**Finding the biaxial strain in the (0001) plane that gives GaSe (R3m) a chosen effective hole mass**

The aim was to find the biaxial strain in the (0001) plane that brings the effective hole mass of GaSe (R3m) to 0.289 mₑ, within 0.004 mₑ. I calculated it with r2SCAN in GPAW 26.7.0. All calculations start from structures that I relaxed earlier with r2SCAN+D3(BJ). Calculations are possible at -1.2, 0, +1.2 and +2.4 % only, and at no other setting.

I started at 0 %, which gives 0.317 mₑ. This is above the target. To learn which way to go, I made a second run at +1.2 % and obtained 0.288 mₑ. The result meets the target of 0.289 mₑ within the tolerance, so the search ends after two runs. Interpolated between the runs, the value of exactly 0.289 mₑ lies at about +1.16 %.